### Minimum direct gap of AlInAsP (Pmm2) as a function of strain along [100] under uniaxial stress

At what strain along [100] under uniaxial stress does the minimum direct gap of AlInAsP (Pmm2) come to 0.74 eV, within 0.01 eV? To answer this, we carried out PBEsol calculations with Quantum ESPRESSO 7.5. The crystal structures used here had been relaxed beforehand with PBE. Runs could be performed only at -2, -1, 0, +1 and +2 %.

The first run, at 0 %, gives 0.79 eV.

The result is too high, but with only one point the direction of change is unknown. A second run at -1 % gives 0.75 eV.

With this, the target of 0.74 eV is met within the tolerance, and the search is finished after two runs.